The following runs, performed with PBE in VASP, seek the biaxial strain in the (001) plane that brings the mean nearest-neighbour distance of Ba4Ti5PbO15 (P4/mmm) to 2.178 Å, with a tolerance of 0.001 Å. Calculations are available only at the following settings: 0, +0.75, +1.5 and +2.25 %.

The first run, at 0 %, gives 2.171 Å.

So far the result is too low. It is known that stretching a crystal usually moves its atoms apart. The search therefore moves to +1.5 %, which yields 2.178 Å.

With this result inside the tolerance, the search is complete after two runs.